For Al2SbAs (P-4m2), the mean nearest-neighbour distance should come to 2.536 Å, within 0.001 Å. Calculations with PBE+D3(BJ) in VASP determine the biaxial strain in the (001) plane needed. Calculations are available only at the following settings: -0.75, 0, +0.75 and +1.5 %.

The first run, at 0 %, gives 2.529 Å. So far the result is too low. It is known that stretching a crystal usually moves its atoms apart. The search therefore continues with +0.75 % and obtains 2.536 Å. The result is close enough to the target of 2.536 Å, and the search stops here.